### Screening crystals of two elements for a target effective hole mass

The task is to identify which of 11 crystals of two elements has an effective hole mass of 0.212 mₑ, within 0.050 mₑ. The effective hole mass is calculated with PBE in SIESTA 5.4.2, one candidate at a time. All structures were first relaxed using PBEsol, and the present calculations were performed on these relaxed structures. Earlier calculations provide the minimum direct gap for every candidate, as given in the following table.

```
candidate  structure  minimum direct gap (eV)
Si11Ge3         Imm2                      0.5
Ga2O3           R-3c                      2.9
SiC         wurtzite                      4.0
Hf3N4          Fd-3m                      1.0
Al2S3           R-3c                      2.8
In2S3           R-3c                      0.8
Si9Ge          I-4m2                      0.5
BaTe       rock salt                      2.4
Ta2O5           Pmmn                      2.7
Si3P4           P31c                      0.8
ZrS2          Pca2_1                      1.1
```

Among crystals of two elements, a larger minimum direct gap has in earlier results mostly gone with a larger effective hole mass, and the selection is guided accordingly.

1. In2S3 is calculated first. Its effective hole mass is 0.694 mₑ.
2. The value is above the target. A smaller minimum direct gap is therefore sought, and Si11Ge3 (0.5 eV) is calculated next, giving 0.194 mₑ.

This crystal therefore meets the target of 0.212 mₑ, and the search concludes after two runs.